# Dependence of the lattice parameter c of ScInN2 (R-3m) on share of In replaced by Ga

The aim is to find the share of In replaced by Ga for which ScInN2 (R-3m) has a lattice parameter c of 15.57 Å, to within 0.04 Å. Calculations with PBEsol, carried out in the unnamed code, serve this purpose. Calculations can be performed only at the following settings: 0, 33.3, 66.7 and 100 %.

The starting point is 100 %, which gives 14.75 Å.

At the limit of the range the value obtained was lower than required. The search therefore moves inward to 66.7 %, for which the calculation gives 15.02 Å.

The last run approached the target but did not reach it. Continuing in the same direction, a calculation at 33.3 % returns 15.28 Å.

The last step went in the right direction but not far enough. The next run is therefore made at 0 %, further along, and gives 15.55 Å.

The target is thereby reached within the tolerance, and the search closes after four runs.